## Finding the pressure that gives ZnSnSeS (P-6m2) a set lattice parameter c

The pressure is sought at which the lattice parameter c of ZnSnSeS (P-6m2) comes to 17.193 Å (tolerance 0.090 Å). Method: rev-vdW-DF2 in VASP. Only the settings 0, 1, 2 and 4 GPa are available for runs.

The run at 0 GPa comes out at 17.923 Å. Pressure usually shortens the lattice parameters. With the value too high, the search moves to 2 GPa, which gives 16.665 Å. The last two runs, joined by a straight line, point to about 1.2 GPa. At 1 GPa, the closest available, the result is 17.155 Å. This matches 17.193 Å within the tolerance. The search ends after three runs.